This search looks for the pressure at which the density of GeBiSbTe4 (R-3m) comes to 7.4 g/cm³, within 0.1 g/cm³, using r2SCAN+rVV10 in the unnamed code. For this question, the workflow performs runs at 0, 2, 4 and 8 GPa and at no intermediate setting.

We start at 0 GPa and obtain 6.8 g/cm³.

The current result is too low, and pressure raises the density. The next run therefore uses 2 GPa and yields 7.2 g/cm³.

We keep the direction and extend the step to 4 GPa. The result is 7.4 g/cm³.

That is within the tolerance, which ends the search after three runs.

The runs described above appear below in the order in which they were carried out.

```
pressure (GPa)  density (g/cm³)
0                           6.8
2                           7.2
4                           7.4
```